# Finding the biaxial strain in the (0001) plane at which SiC (P6_3mc) has a desired in-plane stress

To establish the biaxial strain in the (0001) plane at which the in-plane stress of SiC (P6_3mc) equaled -21.179 GPa to within 2.000 GPa, a series of MS2 calculations was run in VASP 6.6.1. Only the settings -3, -1.5, +1.5 and +3 % were available for the calculations.

The search began at +1.5 %, which gave 8.802 GPa. The result was too high, so the next setting was taken on the side indicated by the relation that more stretching needs more tensile stress. -3 % was then calculated, giving -21.210 GPa. The target was met at -3 %, with -21.210 GPa, after two runs.